**Which of the crystals of three elements has the wanted minimum direct gap**

Goal: a minimum direct gap of 4.314 eV, to within 0.200 eV. The candidates are 15 crystals of three elements. SCAN calculations in VASP are run for one at a time. Before these calculations, the crystal structures had been relaxed with another method, r2SCAN+D3(BJ). Each candidate comes with a known mean atomic mass:

```
candidate   structure  mean atomic mass (u)
TeH2O4     P2_12_12_1                    28
MgGeO3            R-3                    29
Sb2S2O           C2/m                    65
Sn4Se7S            Cm                    88
MoSeS          P6_3mc                    69
GaB5N6          P-62m                    17
AlB7P8           Pmm2                    22
WMo3S8           Pmm2                    61
W2Se3S           C2/m                   106
Sn3Se4S2         P3m1                    82
HfPt2S6         P-31m                    85
Pt4Se5S3         P3m1                   106
Bi3SbTe6           Pm                   151
PtSeS            P3m1                   102
GeSn2Se6         C2/m                    87
```

The choice is guided by earlier results. In crystals of three elements, a higher mean atomic mass mostly comes with a smaller minimum direct gap. The search begins with MoSeS. It gives 1.613 eV. This falls short. A lower mean atomic mass should help, so AlB7P8 is tried. Its mean atomic mass is 22 u, its result 0.826 eV. This goes against the rule of thumb. AlB7P8 moved the result away from the target. Other factors matter besides mean atomic mass. The search continues. To bring the value up, GaB5N6 is calculated next, with a lower mean atomic mass of 17 u. It yields 4.357 eV. Close enough. This is the crystal with a result near 4.314 eV, and no more candidates are needed.